Search over the biaxial strain in the (100) plane for a desired in-plane stress of TiCo2Ni (P4/mmm)

This search looks for the biaxial strain in the (100) plane that brings the in-plane stress of TiCo2Ni (P4/mmm) to 4.553 GPa, with a tolerance of 0.500 GPa, using MACE-MPA-0 calculations run in MACE. The available settings for this search are -1.6, -0.8, +0.8 and +1.6 %, so the answer has to be taken from these alone.

We begin at -0.8 %, which yields -2.796 GPa. With the value too low, the choice of the next setting follows from the fact that more stretching needs more tensile stress. Accordingly, +1.6 % is tried next, and it yields 4.670 GPa. Since this matches the target of 4.553 GPa within the tolerance, no further runs are needed.